In this protocol the pressure is varied until the density of ZrSnS2 (R-3m), calculated with LDA in CP2K, matches 5.415 g/cm³ within 0.009 g/cm³. Only the settings 0, 0.5, 1 and 2 GPa are admissible in the runs, which means that the search proceeds over these values alone.

Starting at 0 GPa, we obtain 5.368 g/cm³.

As the current result is too low and pressure raises the density, the search continues on the side this indicates, with 0.5 GPa. That run gives 5.418 g/cm³.

This lies within the tolerance around the target of 5.415 g/cm³, so the search ends here after two runs.